**Finding the biaxial strain in the (001) plane for a target mean nearest-neighbour distance in CoPdSbAs (Pmm2)**

The workflow varies the biaxial strain in the (001) plane for CoPdSbAs (Pmm2). It stops when the calculated mean nearest-neighbour distance is within 0.0020 Å of 2.4678 Å. All runs use PBEsol in VASP 6.6.1. Only the settings -2.4, -1.2, 0, +1.2 and +2.4 % are available for runs.

A first calculation is made at +1.2 %. It returns 2.4862 Å. The current value is too high. It is known that stretching a crystal usually moves its atoms apart. The search therefore moves to 0 %, which gives 2.4768 Å.

The linear estimate through the two latest points is -1.1 %. Rounded to an available setting, this is -1.2 %. The calculation there gives 2.4665 Å. This value lies within the tolerance. The search is complete after three runs.